We want to find the share of Ga replaced by Al at which Ga2HgSe2 (R-3m) has a density of 5.131 g/cm³, with a tolerance of 0.060 g/cm³. To do this, we run PBEsol calculations in the unnamed plane-wave code at several settings. Keep in mind that the search is limited to the settings 0, 25, 50, 75 and 100 %, because runs can only be carried out at these.

Our first calculation is at 50 %. The result is 5.701 g/cm³. That is higher than we want. One run alone does not show which way the setting should change, so a second run follows at 75 %, giving 5.401 g/cm³. The last two runs define a straight line, and it meets the target at about 97 %. Since 100 % is the nearest setting we can use, we run there and find 5.134 g/cm³. This meets the target within the tolerance, and the search stops here. All together, three runs were made.